For InAlN2 (P3m1), the biaxial strain in the (10-10) plane is sought at which the density equals 5.467 g/cm³ to within 0.010 g/cm³. The runs were made in VASP 6.6.1 with PBEsol. Runs are possible at -3.6, -2.4, -1.2 and 0 % and at no other settings.

A first run was made at -1.2 %, giving 5.544 g/cm³. The result so far is too high. Given that stretching a crystal usually lowers its density, the appropriate next setting is 0 %, and the value obtained with it is 5.463 g/cm³. The value is accepted, since it falls within the tolerance of the target. The search ends after two runs. The setting that would give exactly 5.467 g/cm³ is estimated at about -0.06 % by interpolation between the runs.